I want to find the share of Ga replaced by Al at which Ga3InO6 (Cm) has a density of 5.65 g/cm³, to within 0.07 g/cm³. The runs use PBE in VASP 6.6.1. Runs are possible only at the following settings: 0, 16.7, 66.7, 83.3 and 100 %.

I start at 100 %, which gives 4.45 g/cm³.

Only one direction is open now. The first run used the setting at the edge of the range and fell short, so the next run uses 66.7 %. Its result is 4.91 g/cm³.

A linear estimate from the last two points puts the target near 13 %. I run at 16.7 %, the closest setting, and get 5.66 g/cm³.

The target is reached at 16.7 %, where the value is 5.66 g/cm³. In total, three runs were made.